Calculations with PBE in VASP 6.6.1 are used to locate the pressure at which Zr2HfSiO8 (I-4) has a lattice parameter a of 4.922 Å, within 0.006 Å. Calculations are available only at 0, 5, 10, 15 and 20 GPa.

The initial run is made at 0 GPa and gives 4.983 Å.

It is known that pressure usually shortens the lattice parameters. Given a result that is too high, the search continued with 10 GPa, which gave 4.922 Å.

This satisfies the tolerance around the target 4.922 Å, and the search concludes after two runs.